This brief records a search for the share of Ge replaced by Hf that brings the band gap of Ge3SnO8 (P2) to 3.050 eV, to within 0.100 eV, using r2SCAN as implemented in GPAW. The admissible settings are limited to 0, 33.3, 66.7 and 100 %.

The first run, at 66.7 %, gives 3.764 eV.

This is too high. As a single run does not show which direction to take, a second run is made at 100 %. It gives 4.430 eV.

The straight line through the previous two results meets the target at about 31 %. Taking the nearest available setting, 33.3 %, the value obtained is 3.055 eV.

The target is thereby reached within the tolerance, which ends the search after a total of three runs.